### Tuning the lattice parameter a of VNi3 (I4/mmm) through the pressure

The task is to find the pressure at which VNi3 (I4/mmm) has a lattice parameter a of 3.53 Å. A deviation of 0.01 Å is allowed. Each run uses PBE in VASP 6.6.1. The runs are limited to 0, 4, 8 and 16 GPa.

We start at 16 GPa. The result is 3.45 Å. So far the result is too low. Since pressure usually shortens the lattice parameters, we move to 8 GPa. The result is 3.49 Å. A straight line through the last two runs reaches the target at about 0.0 GPa. The nearest available setting is 0 GPa. It gives 3.53 Å. The target of 3.53 Å is met at 0 GPa, with 3.53 Å. In total we made three runs.

All runs just described are gathered in the table below. Read it from top to bottom to follow the order of the work.

```
pressure (GPa)  a (Å)
16               3.45
8                3.49
0                3.53
```